**Setting the mean nearest-neighbour distance of Si3N4 (P6_3/m) through the biaxial strain in the (11-20) plane**

The target is a mean nearest-neighbour distance of 1.740 Å for Si3N4 (P6_3/m), with a tolerance of 0.001 Å. The biaxial strain in the (11-20) plane is varied between runs, each calculated with PBEsol in the unnamed code. At settings other than -0.8, 0, +0.8 and +1.6 %, no runs could be done.

At +1.6 %, the first calculation yields 1.743 Å.

It is known that stretching a crystal usually moves its atoms apart. With the current value too high, the search therefore moves to 0 %, where the result is 1.736 Å.

A linear estimate from the last two results places the target near +0.91 %. The run is made at +0.8 %, the closest available setting, and yields 1.740 Å.

This lies within the tolerance, and the search ends after three runs.